Using MACE-MPA-0+D3(BJ) in MACE, we go through 12 crystals of three elements one by one, looking for a maximum zone-centre phonon frequency without LO shift of 265.30 cm⁻¹ within 20.00 cm⁻¹. From earlier calculations, the volume per atom is already known for every candidate:

\begin{tabular}{lr}
\hline
candidate & volume per atom (Å³) \\
\hline
KNbSe3 (R3m) & 26.6 \\
W4Te3Se5 (Cm) & 22.3 \\
B6Sb5N (P31m) & 15.7 \\
NaPO3 (R-3c) & 8.2 \\
InBi3S6 (R3m) & 24.9 \\
Bi2Sb4Te9 (Cm) & 32.4 \\
In2AsP (P-4m2) & 27.2 \\
In8Se7S (Cm) & 29.8 \\
LaScO3 (P-3m1) & 13.6 \\
Bi4Sb2Te9 (C2/m) & 33.2 \\
WMo3S8 (Imm2) & 17.9 \\
HfGeO4 (Cmmm) & 11.0 \\
\hline
\end{tabular}

Past results for crystals of three elements point the way: a larger volume per atom has mostly come with a lower maximum zone-centre phonon frequency without LO shift, and the choice follows from that. The first candidate is WMo3S8, and its maximum zone-centre phonon frequency without LO shift comes out as 484.52 cm⁻¹. Being too high, this points towards a larger volume per atom. The candidate InBi3S6, with a volume per atom of 24.9 Å³, gives 324.32 cm⁻¹. Drawing a straight line through the last two points, the target should sit at a volume per atom near 27.5 Å³. The closest remaining candidate is In2AsP at 27.2 Å³, which gives 300.86 cm⁻¹. A straight line through the last two results puts the target at a volume per atom of about 30.7 Å³. Of the candidates left, In8Se7S comes nearest (29.8 Å³), and it gives 263.92 cm⁻¹. With that, the crystal we were after is found, after four runs.